Finding the strain along [1-100] under uniaxial stress that gives Sr3CrN3 (P6_3/m) a chosen density

Our task is to find the strain along [1-100] under uniaxial stress for which the density of Sr3CrN3 (P6_3/m) comes to 4.24 g/cm³, allowing a deviation of 0.01 g/cm³. The calculations are done with PBE in Quantum ESPRESSO. Only a fixed set of settings is available for the runs, namely 0, +1, +2 and +3 %.

A first run at 0 % returns 4.27 g/cm³. The result so far is too high. Since stretching a crystal usually lowers its density, the next setting should lie on the side that corrects this, so we ran +2 %, which gave 4.21 g/cm³. Assuming the result changes linearly through the last two runs, the target lies at about +1.0 %. Using the nearest possible setting, +1 %, we obtain 4.24 g/cm³. That is close enough to the target of 4.24 g/cm³, and no further runs were needed. In total the search took three runs.

To see the runs side by side, the table below gives each of them in the order it was carried out.

```
strain (%),density (g/cm³)
0,4.27
2,4.21
1,4.24
```